We search 8 sheets that contain titanium for one with a maximum atomic spin moment of 0.785 μB, within 0.020 μB, and calculate each candidate in turn with PBE+D3(BJ) in the unnamed plane-wave code. The following table gives the mean nearest-neighbour distance of the candidates, taken from earlier calculations.

```
candidate          form  mean nearest-neighbour distance (Å)
TiCrI6         3 layers                               2.7412
TiVSnS6        2 layers                               2.4013
TiCl3          2 layers                               2.4126
TiBr3      single layer                               2.5732
MgTiP2S6       2 layers                               2.1580
TiVTe4         2 layers                               2.7104
NaTiWO4    single layer                               2.0712
Ti2Br3Cl3      2 layers                               2.4763
```

The choice of candidates follows earlier results for sheets that contain titanium, in which those with a larger mean nearest-neighbour distance mostly show a larger maximum atomic spin moment.

We start with TiCl3, which gives 0.759 μB. The result is too low. Next comes Ti2Br3Cl3, whose mean nearest-neighbour distance is larger at 2.4763 Å, and it yields 0.784 μB. That makes this crystal the one we want, and we stop here.